### HfS2 (CdI2 type): biaxial strain in the (0001) plane needed for a chosen band gap

This search looks for the biaxial strain in the (0001) plane that brings the band gap of HfS2 (CdI2 type) to 0.539 eV, within 0.020 eV, using PBE in FLEUR MaX-R8.1. Relaxation was done separately, with PBE+D3(BJ), ahead of these calculations. Possible settings: -3, -1.5, 0, +1.5 and +3 % only.

First run at 0 % gives 0.817 eV.

The result lies above the target, so a second run at −1.5 % is needed to find the direction. It gives 0.725 eV.

Following a straight line through the last two runs, about −4.5 % should hit the target. At −3 %, the nearest setting available, the result is 0.532 eV.

Close enough to 0.539 eV, and the search stops here.

The runs, in the sequence they were carried out:

| strain (%) | band gap (eV) |
|---|---|
| 0 | 0.817 |
| −1.5 | 0.725 |
| −3 | 0.532 |